### Search over biaxial strain in the (110) plane for a target band gap of ScTaSi2O8 (I-4m2)

The band gap of ScTaSi2O8 (I-4m2) should reach 3.648 eV within 0.002 eV. The biaxial strain in the (110) plane is varied to find the point. Method: PBEsol, program: GPAW. The choice is limited to -0.75, 0, +0.75 and +1.5 %. Runs at other settings are not possible.

The search starts at 0 %, which gives 3.642 eV. The value lies below the target. A second run at +1.5 % should show the direction. It gives 3.492 eV. The last step went the wrong way. The next run is at −0.75 %, on the other side. It gives 3.647 eV. The target was 3.648 eV. This result is within the tolerance. No further runs are needed.